Among 13 sheets that contain arsenic, one is to be found whose ionisation energy equals 6.086 eV within a tolerance of 0.090 eV. The candidates are calculated one after another, with PBE+D3(BJ) in VASP.

Earlier calculations give the mean nearest-neighbour distance of the candidates, which is tabulated below.

<table>
<tr><th>candidate</th><th>form</th><th>mean nearest-neighbour distance (Å)</th></tr>
<tr><td>As2Se3</td><td>3 layers</td><td>2.6567</td></tr>
<tr><td>As4Se3S3</td><td>single layer</td><td>2.4260</td></tr>
<tr><td>SbAsTe2S</td><td>single layer</td><td>2.8267</td></tr>
<tr><td>SbAsI6</td><td>single layer</td><td>2.8970</td></tr>
<tr><td>SbAsTe2Se</td><td>3 layers</td><td>2.8829</td></tr>
<tr><td>Si3As2O9</td><td>single layer</td><td>1.6590</td></tr>
<tr><td>As2S3</td><td>single layer</td><td>2.2841</td></tr>
<tr><td>ScAsS3</td><td>single layer</td><td>2.3880</td></tr>
<tr><td>Zn2AsBr</td><td>single layer</td><td>2.4479</td></tr>
<tr><td>As2Te3</td><td>single layer</td><td>2.7328</td></tr>
<tr><td>BiAsN2F2</td><td>2 layers</td><td>1.8322</td></tr>
<tr><td>AsPO4</td><td>3 layers</td><td>1.5940</td></tr>
<tr><td>As2O3</td><td>3 layers</td><td>1.8086</td></tr>
</table>

For sheets that contain arsenic, earlier results indicate that the ionisation energy is mostly lower where the mean nearest-neighbour distance is larger. This trend is used in choosing the next candidate.

The first candidate is As2Te3, and its ionisation energy is found to be 4.696 eV.

A value below the target calls for a crystal with a smaller mean nearest-neighbour distance. The choice falls on As2S3 (2.2841 Å), which yields 5.613 eV.

Since the result falls short of the target, the next candidate should have a smaller mean nearest-neighbour distance. BiAsN2F2 is chosen (1.8322 Å), and 6.048 eV is obtained.

This crystal meets the target within the tolerance, and no further candidates are examined after three runs.